Which of 12 crystals that contain fluorine has a density of 3.3 g/cm³, within 0.3 g/cm³? To find out, we calculate the density for one candidate after another with PBE in VASP.

Below, each candidate is shown with its mean atomic mass, known beforehand.

```
candidate         structure  mean atomic mass (u)
Y3Si2F                 P6mm                  57.0
Zn2PtF6               Fm-3m                  48.9
ScF6                  Im-3m                  22.7
Hf3CrF                Pm-3m                 121.3
CaF               CsCl type                  29.5
Y3Si2F                P-6m2                  57.0
KSbF3      cubic perovskite                  43.6
Be3F2                P6/mmm                  13.0
LiTlF3     cubic perovskite                  53.7
Si3F2                 P-3m1                  24.5
NaWF2                P6/mmm                  61.2
Ag3F                  Fm-3m                  85.7
```

Earlier results for crystals that contain fluorine show that those with a higher mean atomic mass mostly have a higher density, and this guides which candidate to try next.

1. The search begins with Ag3F, at 8.6 g/cm³.
2. That is too high, so a crystal with a lower mean atomic mass is next: CaF, whose mean atomic mass is 29.5 u. It gives 2.6 g/cm³.
3. Drawing a straight line through the two latest results suggests a mean atomic mass of roughly 36.1 u. The closest remaining crystal is KSbF3, at 43.6 u, which yields 3.5 g/cm³.

Since the result agrees with the target value, 3.3 g/cm³, within the tolerance, this is the crystal we wanted.